Calculations with PBEsol in Quantum ESPRESSO were used to determine at which biaxial strain in the (100) plane the density of TiGa3 (I4/mmm) comes to 7.022 g/cm³, within 0.010 g/cm³. Runs are available at -0.8, 0, +0.8 and +1.6 % and at no other settings, which means the setting in question can only be one of these.

The search begins at -0.8 %, where the result is 7.099 g/cm³. It is known that stretching a crystal usually lowers its density. With the current value too high, this pointed the search toward 0 %, and the run there gave 7.026 g/cm³. The result is within the tolerance of the target, which concludes the search.